Looking for a target band gap among crystals of space group Cm that contain sulfur

The question here is which of 13 crystals of space group Cm that contain sulfur has a band gap of 2.3 eV, within 0.1 eV. We calculate the band gap for one candidate at a time with r2SCAN in the unnamed code. The crystal structures had been relaxed with PBE before these calculations. The mean atomic mass is already known for every candidate, as listed below.

| candidate | mean atomic mass (u) |
|---|---|
| Ta3SeS3 | 102.57 |
| Cd5Se2S3 | 81.62 |
| Ti4SN4O | 29.56 |
| Na4SiGeS4O2 | 29.41 |
| Zn7HgSe2S6 | 63.03 |
| MgHgS2 | 72.25 |
| Ta3Se3S | 115.97 |
| Cd7HgSe2S6 | 83.61 |
| Cd10Te8SeS | 112.80 |
| Na4SiGeS5O | 30.75 |
| ZnCd3Se2S2 | 78.08 |
| Ag4GeCS6 | 59.04 |
| Zn4Te2SeS | 78.47 |

The choice is guided by a trend seen in earlier results for crystals of space group Cm that contain sulfur: the ones with a higher mean atomic mass mostly have a smaller band gap. The first candidate, Ag4GeCS6, gives 0.8 eV. Since that falls short, we go for a lower mean atomic mass. Ti4SN4O, with a mean atomic mass of 29.56 u, gives 2.0 eV. Too low, so the next candidate should have a lower mean atomic mass. We take Na4SiGeS4O2 (29.41 u) and get 3.1 eV. The search ends here. From the numbers so far and the rule guiding the search, the crystal we want needs a mean atomic mass somewhere between 29.41 u and 29.56 u. None of the candidates still untested falls in that range, so we are stopping. The best we saw was Ti4SN4O, with 2.0 eV.